This search finds the strain along [010] under uniaxial stress that brings the transverse strain of HfTi3O8 (C2/m) to 0.81 %, with a tolerance of 0.10 %. All runs were done with PET-MAD-S 1.6 in UPET. Keep in mind that the calculations are available at -3, -1.5, +1.5 and +3 % and at no other settings.

Starting at -1.5 %, we obtain 0.50 %. The current value is too low, and a crystal that is stretched in one direction usually shrinks across it. This points to -3 % as the next setting. The run gives 0.99 %. No setting meets the tolerance. The target of 0.81 % lies between the results for -3 % and -1.5 %, which are neighbours among the available settings, but neither is close enough. The closest is -3 %, at 0.99 %. A straight line between the two results reaches the target at about -2.4 %.